For ZnBeTe2 (I-42d), the thickness of a film with (110) faces is sought at which the mean nearest-neighbour distance equals 2.4490 Å to within 0.0020 Å. The mean nearest-neighbour distance is calculated with PBEsol using the unnamed code. No settings other than 4.1, 6.2, 8.3 and 10.3 Å could be computed in this series.

The first run, at 8.3 Å, gave 2.4420 Å.

The value falls short of the target, and one run alone does not indicate the direction. A second run at 10.3 Å gave 2.4482 Å. The result agrees with the target of 2.4490 Å within the tolerance, so no further runs are needed. The search took two runs.